Which biaxial strain in the (010) plane gives Si7Ge (Cm) a mean nearest-neighbour distance of 2.343 Å, within 0.002 Å, is determined here by calculations with r2SCAN in VASP 6.6.1. Runs could be performed at -1.6, -0.8, 0, +0.8 and +1.6 % and at no other settings.

At 0 %, the first run yields 2.357 Å. Here the value was too high, and stretching a crystal usually moves its atoms apart. The next setting chosen on that basis was −1.6 %, giving 2.331 Å. The last two runs, joined by a straight line, point to about −0.86 %. The closest available setting, −0.8 %, gives 2.344 Å. That result is within the tolerance, and no further runs were needed.